At which strain along [001] under uniaxial stress does the density of YScIn2N4 (Pmmm) reach 6.706 g/cm³, within 0.006 g/cm³? This section answers the question with PET-MAD-S 1.6 calculations in UPET. The runs can only be made at the following settings: 0, +1, +2 and +3 %.

At 0 %, the first run gives a value of 6.783 g/cm³. We know that stretching a crystal usually lowers its density. With the current value too high, this points to +1 % as the next setting, which gives 6.746 g/cm³. A linear estimate from the last two runs puts the target near +2.1 %. The nearest setting we can use is +2 %. It gives 6.708 g/cm³. That is close enough to 6.706 g/cm³, and no further runs are needed.